This section determines the strain along [0001] under uniaxial stress that gives TaVSiC (R3m) a mean nearest-neighbour distance of 2.201 Å, within 0.001 Å, from LDA calculations in VASP 6.6.1. The available settings are limited to -2, -1, 0, +1 and +2 %.

A first run at 0 % gives a value of 2.194 Å. So far the result is too low. From physics, stretching a crystal usually moves its atoms apart. This points to +2 %, and the run gives 2.201 Å. This lies within the tolerance of the target, and the search ends here.